At which strain along [111] under uniaxial stress does the volume per atom of Pb4TeSe3 (Pm-3m) reach 29.562 Å³, within 0.020 Å³? This is answered with PBEsol calculations in Quantum ESPRESSO. The available settings are -3.6, -2.4, -1.2 and 0 %. Runs at other values are not possible.

At 0 % the result is 29.671 Å³. The value so far is too high. Since stretching a crystal usually gives it more volume, the next setting should lie on the side that corrects this, so the next run uses -1.2 %. It gives 29.558 Å³. That is close enough to the target 29.562 Å³, and the search ends after two runs. Exactly 29.562 Å³ would correspond to about -1.16 %, interpolated between the runs.